Among 15 crystals of space group R32, which has a band gap of 4.183 eV, within 0.100 eV? To find out, we calculated the band gap of one candidate at a time with PBE in FLEUR.

For all candidates, the mean atomic mass is already known. The values are given in the following table.

```
candidate,mean atomic mass (u)
BaAl2SnO6,40.60
ScInO3,41.55
Au5Bi,198.97
GaInS3,56.14
Zn5Pb,89.02
Ag3Au2Bi,154.42
AlInSe3,75.74
ZrAl2PbO6,44.84
ZnSnO3,46.42
YAlO3,32.78
Ta3Nb3Pb2,154.50
Ag5Bi,124.72
LuGaO3,58.54
AlInS3,47.60
Zn5Sn,74.27
```

Among crystals of space group R32, a higher mean atomic mass mostly goes with a smaller band gap, according to earlier results. This guides which candidate to try next.

The search begins with AlInSe3. Its band gap is 0.000 eV.

The result falls short of the target, which points to a crystal with a lower mean atomic mass. For YAlO3, with 32.78 u, the value is 4.135 eV.

With this result, the crystal is identified after two runs.